**The strain along [110] under uniaxial stress needed for a set density of SrC2 (I4/mmm)**

Goal: the strain along [110] under uniaxial stress at which SrC2 (I4/mmm) has a density of 3.18 g/cm³, within 0.01 g/cm³. Calculations with r2SCAN in VASP 6.6.1. Only -2, -1, 0, +1 and +2 % are available as settings.

Beginning at 0 %: 3.23 g/cm³.

Because stretching a crystal usually lowers its density and the current value is too high, +2 % is tried next. It gives 3.18 g/cm³.

That meets the target of 3.18 g/cm³ within tolerance after two runs. Search complete.